# Search for the pressure that gives GaBP2 (P-4m2) a target volume per atom

At which pressure does GaBP2 (P-4m2) have a volume per atom of 15.08 Å³? A deviation of up to 0.03 Å³ is accepted. The search uses PBEsol calculations run in VASP. Calculations can be performed at 0, 1.5, 3 and 4.5 GPa and at no other setting.

The first run is made at 0 GPa. It gives 15.47 Å³.
The last result was too high. It follows from physics that pressure lowers the volume per atom. The search accordingly proceeds to 3 GPa. The run gives 15.10 Å³.
The condition is fulfilled. No further runs are needed.